The task was to set the pressure so that AgCl (rock salt) had a bulk modulus of 77.07 GPa, within 2.00 GPa. Calculations with PBEsol in Quantum ESPRESSO answered it. Runs were possible only at 0, 2, 4 and 6 GPa.

The first run was at 0 GPa. It gave 56.85 GPa.
The first run sat at the edge of the available settings, and its value came out too low. That left one side to search. 4 GPa came next and gave 77.27 GPa.
The result was close enough to the target of 77.07 GPa. The search ended after two runs.